This search looks among 12 crystals that contain carbon for one with a shear modulus of 181.00 GPa, within 4.00 GPa. Candidates are calculated one by one with PET-MAD-S 1.6 in UPET. Earlier calculations report the formation energy for all candidates. The values are collected in the following table.

```
candidate   structure  formation energy (eV/atom)
ZrV5CN5          P3m1                       −1.13
Nb4VC2N3        P-6m2                       −0.97
TiTa2CN2         Amm2                       −1.12
Ta5NbC6          Pmmm                       −0.73
Si4SnC3          P3m1                        0.35
Ta3NbC4        P4/mmm                       −0.72
Zr5C2N3          R-3m                       −1.67
Hf2Ta2NbC5       Imm2                       −0.90
Si6GeC3           R3m                        0.29
Ta4VCN4            Cm                       −1.20
Nb2SiC           R-3m                       −0.52
Si5Ge5SnC          Pm                        0.22
```

Among crystals that contain carbon, a higher formation energy mostly goes with a lower shear modulus. This follows from earlier results and guides the search.

First, Ta3NbC4 is calculated. The result is 135.32 GPa.

The result is below the target. The next choice is Ta4VCN4, with a lower formation energy of −1.20 eV/atom. It gives 223.71 GPa.

By a linear estimate, the target needs a formation energy of about −0.97 eV/atom. Among the remaining crystals, Nb4VC2N3 is closest at −0.97 eV/atom. Its result is 178.24 GPa.

This matches the target of 181.00 GPa. The search stops with this crystal.